### Setting the density of W3MoSe2S6 (P3m1) through the strain along [11-20] under uniaxial stress

At what strain along [11-20] under uniaxial stress does the density of W3MoSe2S6 (P3m1) reach 7.65 g/cm³, to within 0.01 g/cm³? This is answered with a series of PBE+D3(BJ) calculations in GPAW 26.7.0. Calculations can be carried out only at -1.5, 0, +1.5 and +3 %, so any answer is restricted to these settings.

We start at 0 %, which gives 7.70 g/cm³. Because stretching a crystal usually lowers its density and the current value is too high, the workflow selects +3 % as the next setting. It returns 7.56 g/cm³. A linear estimate from the last two results puts the target at roughly +1.1 %, so the next run is at +1.5 %. It gives 7.63 g/cm³. The workflow reports no suitable setting. The target, 7.65 g/cm³, falls between the results of the adjacent settings 0 % and +1.5 %, and neither is within the tolerance. +1.5 % is the closer, giving 7.63 g/cm³. A linear estimate puts the crossing at about +1.1 %.